We determine the strain along [100] under uniaxial stress for which the mean nearest-neighbour distance of CoIrRuW (Pmmm) comes to 2.6717 Å, within 0.0010 Å, by a sequence of calculations with optB88-vdW in CP2K. At settings other than -1.5, -0.75, 0, +0.75 and +1.5 %, no runs could be done.

The search begins at 0 %, where the result is 2.6586 Å.

It is known that stretching a crystal usually moves its atoms apart. With the current value too low, the search therefore moves to +1.5 %, where the result is 2.6719 Å.

With this value the tolerance is met, and the search is complete.

Interpolation between the runs places a value of exactly 2.6717 Å at about +1.477 %.